**Which strain along [001] under uniaxial stress brings InCuSe2 (I-42d) to the wanted volume per atom**

I searched for the strain along [001] under uniaxial stress at which the volume per atom of InCuSe2 (I-42d) is 24.035 Å³, give or take 0.008 Å³, using PET-OMAD-S in UPET 0.3.1. For the setting itself, the options are limited to -2, -1, 0, +1 and +2 %.

At -2 %, the first result was 24.013 Å³.

With the current value too low, and given that stretching a crystal usually gives it more volume, the sensible next step was -1 %. It produced 24.051 Å³.

Neither of the adjacent settings -2 % and -1 % gets within the tolerance, although 24.035 Å³ lies between what they give. The best of them is -1 %, with 24.051 Å³. By linear interpolation the target would be reached at about -1.4 %, which is not one of the available settings.